**Which strain along [001] under uniaxial stress brings the band gap of SnS2 (Fd-3m) to its target value**

Using r2SCAN in the unnamed code, we searched for the strain along [001] under uniaxial stress that brings the band gap of SnS2 (Fd-3m) to 1.40 eV, with a tolerance of 0.01 eV. Our runs are restricted to -3.6, -2.4, -1.2 and 0 %, which means any answer must come from among these points.

At 0 %, the first calculation returned 1.53 eV. Since the first result was too high and had come from a setting at the edge of the range, every remaining candidate lay on a single side of it. The search moved to −2.4 %, and this run gave 1.41 eV. The run at −2.4 % gave 1.41 eV, which satisfies the target of 1.40 eV. In total the search took two runs.